The task is to find, among 9 crystals that contain ruthenium, one whose mean nearest-neighbour distance is 2.31 Å within 0.01 Å. The mean nearest-neighbour distance comes from PBEsol calculations in VASP, run for one candidate at a time.

Here is the mean atomic mass for all candidates, which was known beforehand.

| candidate | mean atomic mass (u) |
|---|---|
| RuGe2 (fluorite) | 82.11 |
| Co6NiRuSi16 (Fm-3m) | 40.11 |
| AlGaCo2Cu2Ru2 (P4mm) | 67.98 |
| TaCoRu2 (P4/mmm) | 110.51 |
| ScRuB (P-62m) | 52.28 |
| NbAlNiRu (P4mm) | 69.91 |
| TiCuPtRu (Pmmm) | 101.89 |
| Ru3Mo (Cu3Au type) | 99.79 |
| RhRu3 (R-3m) | 101.53 |

For crystals that contain ruthenium, earlier results link a higher mean atomic mass to a larger mean nearest-neighbour distance in most cases. This is used to pick the next candidate. The first candidate is AlGaCo2Cu2Ru2, with a mean nearest-neighbour distance of 2.48 Å. The result is above the target, so I moved to a crystal with a lower mean atomic mass, namely Co6NiRuSi16 at 40.11 u. It gives 2.31 Å. The value is acceptably close to 2.31 Å, which makes this crystal the answer.